## Search over strain along [010] under uniaxial stress for a target volume per atom in Ti2TaVSi6Ge2 (C2)

The aim is to find the strain along [010] under uniaxial stress for which Ti2TaVSi6Ge2 (C2) has a volume per atom of 13.880 Å³, with a tolerance of 0.020 Å³. Each run is a calculation with PBEsol in VASP. Results can be looked up for the settings -3, -2, -1 and 0 %, but not for any intermediate setting.

The first run, at 0 %, gives 13.984 Å³. The value so far is too high. Since stretching a crystal usually gives it more volume, the next run moves to -1 %, which gives 13.872 Å³. This is within the tolerance, so the search stops here. For an exact value of 13.880 Å³, interpolation between the runs gives about -0.93 %.